There are 12 crystals of three elements to choose from. The aim is a minimum direct gap of 1.0 eV, within 0.2 eV. Candidates are calculated one after the other with r2SCAN in GPAW.

The mean nearest-neighbour distance of every candidate is known from earlier calculations. It is shown below.

| candidate | structure | mean nearest-neighbour distance (Å) |
|---|---|---|
| In2CdSe4 | I-4 | 2.6121 |
| LiAsSe2 | Cc | 2.4791 |
| LiAsF6 | R-3 | 1.7864 |
| CuAgS | Cmcm | 2.3246 |
| Al6As5P | Pm | 2.4311 |
| TaVO5 | Pmm2 | 1.7897 |
| TiSi5C6 | P3m1 | 1.9022 |
| Ca3SiO | Imma | 2.5101 |
| Mg3ZnO4 | P-6m2 | 2.0093 |
| Ge4SnC | P2_1 | 2.1904 |
| BaBe2P2 | I4/mmm | 2.4661 |
| NaSbF6 | Fm-3m | 1.9319 |

Earlier results for crystals of three elements show a pattern. Those with a larger mean nearest-neighbour distance mostly have a smaller minimum direct gap. This guides our choice among them.

Al6As5P is the first candidate. It gives a minimum direct gap of 1.8 eV. The value is too high. We therefore choose a crystal with a larger mean nearest-neighbour distance. That crystal is Ca3SiO, with 2.5101 Å. It gives 0.4 eV. By a straight line through the last two results, the target lies near a mean nearest-neighbour distance of 2.4762 Å. We take LiAsSe2, whose mean nearest-neighbour distance of 2.4791 Å is closest among those left. It gives 1.0 eV. This value is close enough to 1.0 eV. The search is complete after three runs.